The aim is to find which of 11 crystals that contain tellurium has a Fermi velocity of 2.8 ×10⁵ m/s, within 0.2 ×10⁵ m/s. The Fermi velocity is calculated for one candidate at a time with PBE in CP2K. Structural relaxation preceded these calculations and was performed with PBEsol. The mean atomic mass of each candidate is already known and is listed below.

```
candidate	structure	mean atomic mass (u)
RhTe2	CdI2 type	119
CuPtTe2	P4/mmm	128
Hg2TeS	R-3m	140
AgSbTe2	R-3m	121
ScTe	wurtzite	86
LiTiTe2	P-3m1	78
HgPbTe2	R-3m	166
ScTe	rock salt	86
MnCrTe2	P-3m1	91
CrNiTe2	P-3m1	91
CrCdTe2	R3m	105
```

The choice was guided by a trend found in earlier results for crystals that contain tellurium: where the mean atomic mass is higher, the Fermi velocity is mostly higher as well.

CrCdTe2 is calculated first and gives 3.5 ×10⁵ m/s.

This result is too high, so a crystal with a lower mean atomic mass is taken next: MnCrTe2, with 91 u. It gives 3.7 ×10⁵ m/s.

MnCrTe2 does not follow the rule of thumb, as its result lies further from the target. Factors other than the mean atomic mass thus contribute. The search proceeds. To lower the result, a candidate with a lower mean atomic mass is selected: LiTiTe2 (78 u), giving 2.9 ×10⁵ m/s.

As the result lies within the tolerance, the search ended with this crystal.